For CrPCl (P-6m2), the pressure was sought at which the lattice parameter a equalled 3.45 Å to within 0.01 Å. The lattice parameter a was calculated with rev-vdW-DF2 using VASP 6.6.1. No settings other than 0, 1, 2 and 4 GPa could be used for the runs.

The first run, at 0 GPa, gave 3.47 Å. The current value was too high, and because pressure usually shortens the lattice parameters, the search turned to the side this implied. At 2 GPa the result was 3.43 Å.

From a linear estimate based on the last two runs, the target was expected at about 1.0 GPa. The next run, at 1 GPa, gave 3.45 Å. As this was within the tolerance, the search stopped at that point.